# Crystals of space group Imm2 and their formation energies: finding the one we needed

The question was which of 14 crystals of space group Imm2 had a formation energy of -0.617 eV/atom, within 0.050 eV/atom. We calculated the formation energy one candidate at a time, with PET-OMat-S in UPET.

Here is the volume per atom for each candidate, as known from earlier calculations.

```
candidate	volume per atom (Å³)
Sc2GaBN4	10.5
In3Sb2P	32.9
MnZnCdS3	22.7
Ge2Sn3C	24.6
LaYAl2Si2	21.7
ZrHfNb3N5	11.4
Ga2In3AsP4	24.7
Si3C2	12.0
Ga3Sb2P	26.7
Cu2SnTe3	29.4
Al2InAsP2	23.4
CdHg2S3	26.7
YSc2GaN4	12.1
Al3Sb2P	26.7
```

Among crystals of space group Imm2, earlier results showed a larger volume per atom mostly going with a higher formation energy, and that guided which candidate we picked.

The search began with Ge2Sn3C, at 0.379 eV/atom. That was too high, so the next crystal had a smaller volume per atom. It was Sc2GaBN4, with 10.5 Å³, and it gave -0.600 eV/atom. So this crystal was the one, and the search ended.